The task is to find the pressure that brings the volume per atom of InCu2Au (F-43m) to 14.989 Å³, within 0.070 Å³. Each run is a calculation with PBEsol in SIESTA 5.4.2. Runs are possible at 0, 4, 8, 12 and 16 GPa, and at no other setting.

A first calculation at 0 GPa yields 15.432 Å³.

The current value is too high. We recall that pressure lowers the volume per atom. This points to 4 GPa as the next setting, and the calculation gives 15.032 Å³.

This is within the tolerance. No further run is needed.